Tuning the minimum direct gap of RbPbI2Br (P4/mmm) by pressure

The question is at what pressure the minimum direct gap of RbPbI2Br (P4/mmm) reaches 2.36 eV, to within 0.03 eV. It is answered by calculations with PBE0@PBE in GPAW. These runs used structures relaxed previously with PBE. Runs can only be done at 0, 1, 2 and 3 GPa. Nothing in between is available.

We begin at 0 GPa, which gives 2.74 eV. As the opening run used the end-most setting and the result was too high, the search can only go one way from here. 2 GPa gave 2.35 eV. Inside the tolerance, so no further runs are needed. Two runs in all.